## On the choice of biaxial strain in the (0001) plane for a specified band gap in Zn2GaIn3O8 (R-3m)

This section determines, by calculation with PBEsol in Quantum ESPRESSO, the biaxial strain in the (0001) plane that gives Zn2GaIn3O8 (R-3m) a band gap of 1.375 eV to within 0.010 eV. At settings other than -2.4, -1.2, 0, +1.2 and +2.4 %, no runs could be done.

The first run, at 0 %, gives 1.428 eV. As the value is too high and its dependence on the setting is not yet known, a second calculation is performed at -2.4 %. It yields 1.502 eV. By a linear estimate based on the last two runs, the target lies at about +1.7 %. The next run is therefore at +1.2 %, with the result 1.368 eV. This lies within the tolerance, and the search ends after three runs.